To find a crystal among 9 crystals of space group R3m that contain antimony with an elastic constant C11 of 177.22 GPa (within 2.00 GPa), candidates were calculated one after another at the SevenNet-0 level using SevenNet 0.13.0.

Table entries below give the formation energy of each candidate as known from earlier calculations.

```
candidate   formation energy (eV/atom)
In4CdSb4S                      -0.2036
In7Sb2P5                       -0.1548
Al5SbAs2P2                     -0.4621
Al7Sb2P5                       -0.4601
Ga7Sb2P5                       -0.2977
GaAlSb2                        -0.1662
Ti2FeCoSb2                     -0.5853
Al2SbAs                        -0.3160
Al3InSb2P2                     -0.2769
```

The choice among the candidates is guided by earlier results for crystals of space group R3m that contain antimony, in which a higher formation energy mostly came with a lower elastic constant C11.

The search starts with Ga7Sb2P5, which yields an elastic constant C11 of 93.00 GPa.

The value lies below the target, and the next candidate, Ti2FeCoSb2, has a lower formation energy of -0.5853 eV/atom. It yields 177.57 GPa.

This matches the target of 177.22 GPa within the tolerance, so this crystal is the one in question.